Out of 9 crystals of three elements, we want the one with a net spin moment per atom of 1.055 μB within 0.040 μB. The net spin moment per atom comes from r2SCAN calculations in VASP, done candidate by candidate. Keep in mind that the geometries were taken from a PBEsol relaxation done beforehand.

From earlier calculations we already know the density of states near the Fermi level of every candidate. Here they are:

```
candidate,DOS within 0.2 eV of the Fermi level (states/eV per atom)
NdMn2Si2 (I4/mmm),0.626
Co2NiIr (P3m1),0.858
TiCrN2 (P4/mmm),0.292
TiMnGa2 (Cmmm),0.553
Co6WMo (P-6m2),0.657
Sr2RhO4 (I4/mmm),0.298
TiVO4 (Cmmm),0.447
VFeRu2 (Heusler),0.372
FePdPt2 (I4/mmm),0.682
```

To pick candidates we lean on earlier results for crystals of three elements: those with a higher density of states near the Fermi level mostly have a larger net spin moment per atom.

1. The first candidate is TiCrN2. Its net spin moment per atom comes out as 0.633 μB.
2. That is too low, so next we take a crystal with a higher density of states near the Fermi level: TiVO4, whose density of states near the Fermi level is 0.447 states/eV per atom. It gives 0.167 μB.
3. With TiVO4 we went further from the target instead of closer. The density of states near the Fermi level clearly does not decide everything, but we continue. Since we fell short, we look for a higher density of states near the Fermi level. Co2NiIr, at 0.858 states/eV per atom, gives 1.275 μB.
4. That is too high, so next we take a crystal with a lower density of states near the Fermi level: FePdPt2, whose density of states near the Fermi level is 0.682 states/eV per atom. It gives 1.040 μB.

This is close enough to the target of 1.055 μB, and the search ends with this crystal after four runs.